Dependence of the density of Al4CoNi3 (P4/mmm) on pressure

Calculations with MEAM, performed in LAMMPS, were used to establish at which pressure the density of Al4CoNi3 (P4/mmm) came to 6.10 g/cm³ within a tolerance of 0.01 g/cm³. The calculations were restricted to 0, 1.5, 3 and 6 GPa, and no other settings were available.

The initial setting was 0 GPa, for which 5.99 g/cm³ was obtained.

The current value was too low, and because pressure raises the density, the search turned to the side this implied. At 3 GPa the result was 6.10 g/cm³. This met the target of 6.10 g/cm³ within the tolerance, and no further runs were made.